**Choice of biaxial strain in the (001) plane for a target density of PtS (P4_2/mmc)**

The density of PtS (P4_2/mmc) should reach 10.07 g/cm³, within 0.03 g/cm³. The biaxial strain in the (001) plane needed for this is found by PBE calculations in CP2K 2026.2. The available settings are limited to -4.5, -3, -1.5 and 0 %.

Starting at 0 %, the result is 9.90 g/cm³.

As the value is too low and stretching a crystal usually lowers its density, the next run uses −3 %. The result is 10.26 g/cm³.

The last two runs, joined by a straight line, point to about −1.4 %. The nearest setting, −1.5 %, gives 10.08 g/cm³.

The result is within tolerance, which ends the search after three runs.